Which of 9 chlorine-doped crystals has a maximum gap near the Fermi level of 0.813 eV, within 0.100 eV? I calculate the maximum gap near the Fermi level with r2SCAN in the unnamed code, one candidate at a time.

From earlier calculations I already know the change in volume per atom of each candidate:

\begin{tabular}{lrrr}
\hline
candidate & crystal structure & defect & change in volume (\%) \\
\hline
CoSO4 & Cmcm & Cl-doped, cell of 36 atoms & 7.468 \\
Na4SeSO8 & F222 & Cl-doped, cell of 28 atoms & 8.078 \\
Al2O3 & R-3c & Cl-doped, cell of 40 atoms & 5.736 \\
In2O3 & Pbcn & Cl-doped, cell of 40 atoms & 3.687 \\
In2Ag2Se3S & C2 & Cl-doped, cell of 32 atoms & 2.296 \\
CdGeP2 & I-42d & Cl-doped, cell of 32 atoms & 1.827 \\
GaAs & wurtzite & Cl-doped, cell of 48 atoms & 1.518 \\
AlAgTe2 & I-42d & Cl-doped, cell of 32 atoms & 0.470 \\
HgTe & P3\_221 & Cl-doped, +2.25\% biaxial strain in the (0001) plane, cell of 24 atoms & -0.384 \\
\hline
\end{tabular}

For chlorine-doped crystals, earlier results suggest that the maximum gap near the Fermi level is mostly larger where the change in volume per atom is larger. I let this guide the search.

For Cl-doped HgTe, the first crystal I calculate, the result is 0.562 eV. To bring the value up, I go to a crystal with a larger change in volume per atom: Cl-doped GaAs (1.518 %). It gives 0.818 eV. This candidate is the one I wanted, found after two runs.